For Lu2CdSe4 (spinel), we search for the biaxial strain in the (110) plane that brings the mean nearest-neighbour distance to 2.679 Å, allowing a deviation of 0.001 Å. All runs use PBEsol in VASP. Only the following settings are available for runs: 0, +0.5, +1 and +1.5 %.

The run at 0 % comes first and gives 2.674 Å. Because stretching a crystal usually moves its atoms apart, a result that is too low points toward +1 %. Running at +1 %, we obtain 2.684 Å. The linear estimate from the last two runs is about +0.50 %. The nearest setting we can use is +0.5 %, and it yields 2.679 Å. This result is close enough to the target of 2.679 Å, and we stop here after three runs.